The target is a phonon-limited electron mobility at 300 K of 412.5 cm²/(V s) for CdS (zinc blende), with a tolerance of 0.5 cm²/(V s). Runs with r2SCAN in VASP are made at different values of the strain along [111] under uniaxial stress until it is met. For the mobility, the bands were fitted to HSE06 in VASP, and the electron–phonon couplings come from a GGA in Quantum ESPRESSO. No settings other than -1.5, -0.75, 0, +0.75 and +1.5 % can be run.

At 0 %, the first calculation gives 415.4 cm²/(V s). The result lies above the target. A single run gives no direction, so the next run is at -0.75 %. This yields 419.3 cm²/(V s). A straight line through the last two runs reaches the target at about +0.56 %. The nearest available setting is +0.75 %, which gives 412.7 cm²/(V s). The target of 412.5 cm²/(V s) is thus met within the tolerance. The search ends after three runs.